### Which of the crystals that contain mercury meets a target volume per atom

Here the question is which of 13 crystals that contain mercury reaches a volume per atom of 36.125 Å³, within 1.000 Å³. We answer it by calculating one candidate after another with MACE-MPA-0 in MACE 0.3.16.

For every candidate, the mean atomic mass is available beforehand and appears in the table below.

```
candidate	structure	mean atomic mass (u)
Ba2HgB2O6	R-3m	53.90
Cu2HgGeS4	I-4	66.07
MgZnHgO3	P3m1	56.38
Cd3Hg2Te5	R3m	137.64
Sr2HgN2	I4/mmm	80.77
Mg3HgO4	Cm	42.19
Zn3Hg3SeS5	P3m1	86.43
Cd2Hg2SeS3	P3m1	100.14
Mg3Zn2HgO6	Cm	41.69
MgHgTe2	P3m1	120.02
NaCu2AuHg2I8	F222	125.96
Hf2ZnHgO6	R32	71.89
Nb6HgSn	Pm-3	109.59
```

The search draws on a trend among crystals that contain mercury: in earlier results, those with a higher mean atomic mass mostly show a larger volume per atom.

A calculation for Ba2HgB2O6, the first candidate, yields 14.723 Å³. That is too low, so the next candidate has a higher mean atomic mass: NaCu2AuHg2I8, at 125.96 u. It gives 38.989 Å³. The last two results, joined by a straight line, reach the target at a mean atomic mass of about 117.46 u. Next comes MgHgTe2, the closest left at 120.02 u, which gives 35.815 Å³. With this result, the search has found the crystal it looks for.